**Selection among films that contain cadmium of a crystal with a prescribed ionisation energy**

Among 15 films that contain cadmium, a crystal is sought whose ionisation energy is 5.170 eV, to within 0.060 eV. For this purpose the ionisation energy is calculated candidate by candidate with PBE using VASP 6.6.1.

From earlier calculations, the band gap is known for each of the candidates. The table below gives these values.

```
candidate          crystal structure                   film  band gap (eV)
Cd2Hg2SeS3(11-20)               P3m1                  6.4 Å          1.581
ZnCdO2(11-20)                    R3m                  6.9 Å          0.906
MnCdS2(11-20)                    R3m                  6.1 Å          0.326
Tl2CdSnTe4(100)                I-42m                  4.3 Å          0.650
CdTe(11-20)                 wurtzite                  7.0 Å          1.759
Zn3CdS4(11-20)                     –  8 Å, S at the surface          2.279
Zn2Cd3TeSe4(010)                  Cm                  6.5 Å          1.551
Cd5Te4Se(11-20)                  R3m                  6.9 Å          1.426
ZnCd2Te2S(010)                    Cm                  6.6 Å          1.641
Zn4CdTe2S3(11-20)                R3m                  8.3 Å          1.693
MgZnCdO3(11-20)                 P3m1                  6.3 Å          0.952
CaCd2As2(11-20)                P-3m1                  6.7 Å          0.199
Mg4CdS5(11-20)                   R3m                  8.1 Å          2.690
Mg2ZnCdO4(010)                  Amm2                 12.0 Å          1.040
Cd3Br4F2(100)                 I4/mmm                 16.2 Å          1.779
```

The selection makes use of the observation, from earlier results for films that contain cadmium, that a larger band gap is mostly accompanied by a higher ionisation energy. A value of 5.533 eV results for Zn4CdTe2S3(11-20), the first candidate. This result is too high, so a crystal with a smaller band gap is taken next: Cd5Te4Se(11-20), with a band gap of 1.426 eV. It gives 5.358 eV. A straight line through the last two results places the target at a band gap of about 1.139 eV. Of the candidates left, Mg2ZnCdO4(010) comes nearest, with 1.040 eV, and it gives 5.455 eV. The calculation for Mg2ZnCdO4(010) leads away from the target, contrary to the rule of thumb. Other factors besides the band gap must be involved, and the search is resumed. To lower the result, a crystal with a smaller band gap is required, and Tl2CdSnTe4(100), with 0.650 eV, is selected. It gives 5.159 eV. This crystal is therefore the one that was sought, and the search ends.